This section searches 11 crystals that contain calcium for an effective hole mass of 1.65 mₑ, with a tolerance of 0.06 mₑ. Each candidate is calculated in turn with r2SCAN using VASP. For each candidate, the minimum direct gap is known from earlier calculations and is given below.

| candidate | structure | minimum direct gap (eV) |
|---|---|---|
| Ba2CaB2O6 | R-3m | 4.994 |
| Ca2ZnP2 | I4/mmm | 1.486 |
| CaGaSnH | P3m1 | 1.264 |
| CaGe2O5 | C2/c | 3.381 |
| Ca2GeO4 | I4/mmm | 4.438 |
| CaZn6CdS8 | P-42m | 2.461 |
| CaZr2PbO6 | I-42m | 3.824 |
| CaAlAsO | P6_3mc | 2.964 |
| SrCa2AsN | P4/mmm | 0.652 |
| Sr2Ca2BiSbO | I4mm | 1.254 |
| CaP2C | R-3m | 1.047 |

For crystals that contain calcium, earlier results indicate that the minimum direct gap and the effective hole mass mostly rise together: a larger minimum direct gap tends to accompany a larger effective hole mass. The choice of candidates follows this.

For Ca2ZnP2, the first candidate, the calculation gives 0.43 mₑ.

To raise the value, the next candidate is CaZr2PbO6, with a larger minimum direct gap of 3.824 eV. Its result is 1.32 mₑ.

A straight line through the last two results places the target at a minimum direct gap of about 4.691 eV. Of the remaining candidates, Ca2GeO4 comes closest with 4.438 eV, and it gives 1.28 mₑ.

Against the rule of thumb, the result for Ca2GeO4 lies further from the target. The minimum direct gap alone does not determine the outcome, so the search proceeds. Because the result is too low, Ba2CaB2O6 is calculated next. Its minimum direct gap of 4.994 eV is larger, and it yields 1.61 mₑ.

With this result the search for a crystal matching 1.65 mₑ is complete.